This search uses PBE+D3(BJ) in VASP to find out at which biaxial strain in the (0001) plane the minimum direct gap of WMoSeS3 (P3m1) comes to 1.633 eV, within 0.010 eV. The available settings are limited to -0.5, 0, +0.5 and +1 %.

The first run, at +1 %, gives 1.497 eV.

Run one used an extreme setting, and its value was too low. That leaves settings on one side only, and +0.5 % comes next, giving 1.563 eV.

A linear estimate from the last two runs points to about -0.03 %. The closest setting we can use is 0 %, and it gives 1.631 eV.

Close enough to 1.633 eV, so no further runs are needed.